## Selecting by density of states near the Fermi level among crystals that contain niobium

My question here is which of 12 crystals that contain niobium reaches a density of states near the Fermi level of 0.22 states/eV per atom, with a tolerance of 0.03 states/eV per atom. I answered it by calculating candidates one after another with PBE in SIESTA.

I begin with the volume per atom of the candidates, known from earlier calculations and given in the table below.

| candidate | volume per atom (Å³) |
|---|---|
| Nb4N5 (I4/m) | 11.411 |
| Nb2V3Mo3 (Pmm2) | 15.554 |
| TaNb2WP4 (R3m) | 16.544 |
| Ti2NbVSi4 (Pmmm) | 14.696 |
| Hf4NbN5 (R-3m) | 11.631 |
| SrNb2PbO6 (P4/mmm) | 13.574 |
| Nb3Sn (Cu3Au type) | 18.967 |
| NbIr3 (Cu3Au type) | 15.035 |
| NbCo2Cu (P4/mmm) | 12.451 |
| TiNbAl5W (P4/mmm) | 16.110 |
| TaNb2W (F-43m) | 17.545 |
| TaNbSe5 (Pm) | 28.699 |

In earlier results for crystals that contain niobium, the volume per atom and the density of states near the Fermi level have mostly risen together, a larger volume per atom going with a higher density of states near the Fermi level. I follow this trend in picking the next candidate. I began with TiNbAl5W, for which the density of states near the Fermi level comes out as 0.54 states/eV per atom. This is too high, so I turned to a crystal with a smaller volume per atom: Hf4NbN5, whose volume per atom is 11.631 Å³. It gives 0.33 states/eV per atom. As the value is too high, I went on to Nb4N5, whose volume per atom of 11.411 Å³ is smaller. The calculation gives 0.22 states/eV per atom. The search is over: this is the crystal that meets the target of 0.22 states/eV per atom.